**The band gap of films with (110) faces and a search for a target value**

There are 11 films with (110) faces to choose from, and the one wanted has a band gap of 1.862 eV, to within 0.090 eV. Its band gap is found by calculations with r2SCAN+rVV10 in the unnamed code, done for one candidate after another. From previous calculations, the mean nearest-neighbour distance is known for all of the candidates. These values are collected in the table.

| candidate | crystal structure | film | mean nearest-neighbour distance (Å) |
|---|---|---|---|
| GaP(110) | zinc blende | 11.7 Å | 2.3327 |
| AlN(110) | zinc blende | 4.6 Å | 1.8154 |
| Cs2SiF6(110) | Fm-3m | 9.4 Å | 1.9983 |
| PbS(110) | rock salt | 14.6 Å | 2.8548 |
| Nb8In(110) | I4/mmm | 6.9 Å | 2.7855 |
| ScN(110) | zinc blende | 6.8 Å | 2.0340 |
| TiO2(110) | I4_1/amd | 4.0 Å | 1.8240 |
| Cu4SeO(110) | P-43m | 13.2 Å | 1.9639 |
| NiSn(110) | Pnma | 9.6 Å | 2.4967 |
| HfTiSi2Ge2(110) | F222 | 10.7 Å | 2.5535 |
| Cs2PtBr6(110) | – | 8 Å, Br at the surface | 2.7457 |

Earlier results for films with (110) faces show that those with a larger mean nearest-neighbour distance mostly have a lower value of the band gap. This was used to guide the choice of candidates.

The search starts with Nb8In(110), which gives 0.000 eV. Since the result is below the target, a crystal with a smaller mean nearest-neighbour distance is chosen next. This is NiSn(110), whose mean nearest-neighbour distance is 2.4967 Å, and it gives 0.000 eV. This is too low, so the next candidate has a smaller mean nearest-neighbour distance: ScN(110), with 2.0340 Å. It gives 1.818 eV. With this value inside the tolerance, this crystal is the one that was looked for.